Which of 10 crystals of space group P6_3/mmc has a c-axis Drude plasma energy of 8.16 eV, within 0.20 eV? I calculate the c-axis Drude plasma energy with r2SCAN in the unnamed code, one candidate at a time.

Earlier calculations provide the volume per atom for each candidate, as follows.

```
candidate  volume per atom (Å³)
Ga2Re                     16.00
Al2Re                     16.34
Rh                        13.74
Zr2S                      20.44
ReC2                       9.67
SrPtAs                    23.72
TaGe                      21.75
Hf2S                      19.38
LiAgGe                    16.81
Ti2S                      16.06
```

I chose candidates with this in mind: among crystals of space group P6_3/mmc, earlier results show that the c-axis Drude plasma energy is mostly lower where the volume per atom is larger.

Starting with Ga2Re, I obtain a c-axis Drude plasma energy of 3.22 eV.

The last result falls short, so I turn to ReC2, whose volume per atom of 9.67 Å³ is smaller. This gives 8.05 eV.

So this crystal is the one I was looking for, found after two runs.